The task is to find, among 13 chlorine-doped crystals, one with a substitution energy of 4.133 eV to within 0.200 eV. I run PBEsol in VASP for one candidate after another. For each candidate, the distance to the site's neighbours from earlier calculations is:

| candidate | crystal structure | defect | mean distance to neighbours (Å) |
|---|---|---|---|
| Mn6Ni16P7 | Fm-3m | Cl-doped, cell of 29 atoms | 2.2281 |
| Nb2SnC | P6_3/mmc | Cl-doped, cell of 32 atoms | 2.3519 |
| Pb3SeS2 | I4/mmm | Cl-doped, cell of 30 atoms | 3.1314 |
| BAs | zinc blende | Cl-doped, cell of 54 atoms | 2.3056 |
| Mg3TeSeS | Imm2 | Cl-doped, cell of 30 atoms | 2.6785 |
| Mg4Te3Se | P-4m2 | Cl-doped, cell of 32 atoms | 2.6702 |
| Sn2SeS3 | Imm2 | Cl-doped, cell of 24 atoms | 2.7745 |
| VAg3Se3S | R3m | Cl-doped, cell of 32 atoms | 2.6200 |
| ZnSe | wurtzite | Cl-doped, cell of 36 atoms | 2.5707 |
| Cd3SeS2 | P3m1 | Cl-doped, cell of 24 atoms | 2.7588 |
| TiO2 | P4_2/mnm | Cl-doped, cell of 24 atoms | 2.3689 |
| Zr3CN2 | I4/mmm | Cl-doped, cell of 30 atoms | 2.5354 |
| Zn2SeS | R3m | Cl-doped, cell of 32 atoms | 2.5535 |

The choice follows what earlier results show for chlorine-doped crystals, namely that the substitution energy tends to fall as the distance to the site's neighbours rises.

The first candidate is Cl-doped ZnSe, with a substitution energy of 1.163 eV.

Below the target. A crystal with a smaller distance to the site's neighbours comes next, Cl-doped Mn6Ni16P7 with 2.2281 Å, giving 4.039 eV.

With this crystal the search is complete after two runs.